The density of 12 crystals that contain nitrogen is calculated one candidate at a time, with LDA in SIESTA 5.4.2, until one comes within 0.30 g/cm³ of 6.28 g/cm³. Known values of the mean atomic mass for all candidates are given in the table.

| candidate | structure | mean atomic mass (u) |
|---|---|---|
| Ge3N4 | P6_3/m | 39.13 |
| AlBN2 | P3m1 | 16.45 |
| TaMo3N4 | R-3m | 65.60 |
| BSbN2 | P-6m2 | 40.15 |
| SiGe3Sn2N8 | C2 | 42.53 |
| AlIn2N3 | Cc | 49.77 |
| Ta3Nb3PN5 | C2 | 76.88 |
| TiTaNbN3 | Imm2 | 60.62 |
| TiCrN2 | P4/mmm | 31.97 |
| Ti2SN2 | Cmc2_1 | 31.16 |
| HfTiCN | R3m | 63.09 |
| Zr4HfN5 | R-3m | 61.34 |

For crystals that contain nitrogen, a higher mean atomic mass has in earlier results usually been accompanied by a higher density. The next candidate was selected accordingly.

Ta3Nb3PN5 is calculated first and gives 11.27 g/cm³. To lower the result, a candidate with a lower mean atomic mass is selected: AlIn2N3 (49.77 u), giving 6.19 g/cm³. As the result lies within the tolerance, the search ended with this crystal.